From a set of 14 crystals of three elements, a crystal with a volume per atom of 9.51 Å³ is sought, with a tolerance of 0.80 Å³. The volume per atom is computed for one candidate at a time using WC in GPAW.

The following table lists the candidates and their known mean atomic mass.

| candidate | structure | mean atomic mass (u) |
|---|---|---|
| Al3AuRu2 | P4/mmm | 80.01 |
| Al2InSb3 | P3m1 | 89.01 |
| MgGeP2 | I-42d | 39.72 |
| LuScO3 | P3m1 | 53.58 |
| Hg2SeS | P-4m2 | 128.05 |
| AlAgS2 | I-42d | 49.74 |
| TaVC2 | P4/mmm | 63.98 |
| AgInTe2 | P3m1 | 119.47 |
| LiGaSe2 | I-42d | 58.65 |
| ZrGa5Co | P4/mmm | 71.25 |
| TiMoGe4 | P4/mmm | 72.39 |
| Li8HfO6 | R-3 | 22.00 |
| Sc2Pd2Pb | P4/mbm | 101.99 |
| PbSnS2 | R-3m | 97.51 |

Earlier results for crystals of three elements show that those with a higher mean atomic mass mostly have a larger volume per atom. This relation is used to guide the choice of candidates.

1. The search begins with Sc2Pd2Pb. Its volume per atom is calculated to be 19.09 Å³.
2. Since the result exceeds the target, the next candidate should have a lower mean atomic mass. TaVC2, at 63.98 u, is selected and yields 10.09 Å³.

With this result the search is complete after two runs. The crystal matches 9.51 Å³ within the tolerance.